At which pressure does LiZrPt2 (Heusler) reach a mean nearest-neighbour distance of 2.715 Å, within 0.002 Å? We answer that by running PET-OMAD-S calculations in UPET 0.3.1. Keep in mind that the choices are 0, 2, 4 and 6 GPa. We can't do a run at any other setting.

We start at 0 GPa and get 2.742 Å. The value so far is too high, and we know that pressure usually brings the atoms closer together. That points us to 2 GPa, which gives 2.730 Å.

A straight line through the last two runs hits the target at about 4.5 GPa. The nearest setting we can use is 4 GPa, which gives 2.719 Å. That moved us toward the target but not all the way, so we push on to 6 GPa. It gives 2.709 Å. So the search ends without a match. The settings 4 GPa and 6 GPa sit next to each other and bracket 2.715 Å, yet both miss the tolerance. The best we have is 4 GPa with 2.719 Å, and interpolating linearly puts the target at roughly 4.8 GPa.

For reference, this is the full list of runs, kept in the order we ran them.

```
pressure (GPa)  mean nearest-neighbour distance (Å)
0                                             2.742
2                                             2.730
4                                             2.719
6                                             2.709
```